Calculations with PBEsol in VASP 6.6.1 are used to find the biaxial strain in the (001) plane at which Ta3CN2 (Amm2) has a density of 14.039 g/cm³, to within 0.030 g/cm³. No settings other than -3.6, -2.4, -1.2 and 0 % were considered in the runs.

Starting at -2.4 %, a value of 14.473 g/cm³ is obtained. The result is too high, and stretching a crystal usually lowers its density. The next setting is therefore -1.2 %, for which 14.258 g/cm³ is obtained. A straight line through the last two runs reaches the target at about 0.0 %. The nearest available setting, 0 %, gives 14.046 g/cm³. The target is thus met within the tolerance after three runs.